## Screening crystals of space group Cm by shear modulus: a guide for beginners

In this example we have 12 crystals of space group Cm and want to find one whose shear modulus is 54.26 GPa, within 4.00 GPa. The shear modulus is calculated for one candidate at a time, using PET-OMAD-S in UPET 0.3.1.

For each candidate we also know the mean nearest-neighbour distance from previous calculations. These values are collected in the following table.

| candidate | mean nearest-neighbour distance (Å) |
|---|---|
| Al3In3AsP5 | 2.4202 |
| Mg6Bi3Sb | 2.9188 |
| Al5GaIn2As6N2 | 2.2060 |
| Al2B4Sb2As3P | 2.1629 |
| Ga3InBiSb2P | 2.5375 |
| AlB5As3N3 | 1.7213 |
| GaAlN2 | 1.9059 |
| AlIn2SbAs2 | 2.5597 |
| InB4P5 | 2.0203 |
| MgCd2Hg3S6 | 2.4970 |
| InB5As3N3 | 1.6705 |
| GaB5As3N3 | 1.7221 |

To choose among the candidates, we rely on earlier results for crystals of space group Cm. In those, a larger mean nearest-neighbour distance has mostly been accompanied by a lower shear modulus.

A first calculation for InB4P5 gives 92.94 GPa. Since the result is too high, the next candidate should have a larger mean nearest-neighbour distance. Al3In3AsP5, at 2.4202 Å, gives 33.67 GPa. A linear estimate from the last two results gives a mean nearest-neighbour distance of about 2.2813 Å. The closest remaining candidate is Al5GaIn2As6N2, at 2.2060 Å. The result is 39.09 GPa. Since the result is too low, the next candidate should have a smaller mean nearest-neighbour distance. Al2B4Sb2As3P, at 2.1629 Å, gives 56.84 GPa. This crystal therefore meets the target of 54.26 GPa within the tolerance, and the search stops after four runs.